Which of the 10 crystals of three elements has a minimum optical phonon frequency of 99.87 cm⁻¹, give or take 6.00 cm⁻¹? I checked one candidate at a time with r2SCAN calculations in VASP 6.6.1. Here is the volume per atom for each candidate, taken from earlier calculations:

| candidate | volume per atom (Å³) |
|---|---|
| Lu2MgAl (Heusler) | 22.98 |
| AgHgO (half-Heusler) | 16.64 |
| FeRu2Si (Heusler) | 12.69 |
| CaSiAs2 (I-42d) | 24.18 |
| GaAsS4 (I-4) | 24.14 |
| ScAl3N4 (Pmm2) | 11.36 |
| BiSbO4 (Cmmm) | 14.27 |
| TlAgTe (Pnma) | 28.49 |
| In7Au4Sb (P-43m) | 24.14 |
| Sr2ZrO4 (I4/mmm) | 15.52 |

Among crystals of three elements, a larger volume per atom has mostly gone with a lower minimum optical phonon frequency in earlier results. That steered which candidate I picked next.

Starting with FeRu2Si, I got a minimum optical phonon frequency of 232.83 cm⁻¹.

That is too high, so the next candidate needed a larger volume per atom: CaSiAs2, with 24.18 Å³. It gave 52.44 cm⁻¹.

A linear estimate from the last two results gives a volume per atom of about 21.16 Å³. The nearest candidate still left was Lu2MgAl (22.98 Å³), which gave 101.65 cm⁻¹.

This one fits, and the search ended after three runs.